A Drude plasma energy of 5.56 eV, within 0.10 eV, is the target of this search among 9 crystals of space group R-3m that contain copper. For each candidate, the Drude plasma energy is obtained from a separate PBEsol calculation in Quantum ESPRESSO.

For each candidate, the volume per atom obtained in earlier calculations is shown below.

```
candidate  volume per atom (Å³)
AlNiCu2                  11.880
NiCu                     10.742
Cu                       11.275
NiCu3                    10.994
CuPt                     13.357
InCu2N                   13.169
AlCu2Pt                  13.186
CuRh                     12.612
AlCu                     13.236
```

The choice of candidates is guided by earlier results for crystals of space group R-3m that contain copper, in which a larger volume per atom mostly goes with a higher Drude plasma energy.

A first calculation is made for InCu2N, yielding 6.58 eV.

This result is above the target, so a crystal with a smaller volume per atom is taken next: AlNiCu2, whose volume per atom is 11.880 Å³. It gives 5.60 eV.

The search ends here, since this crystal reaches the target of 5.56 eV within the tolerance after two runs.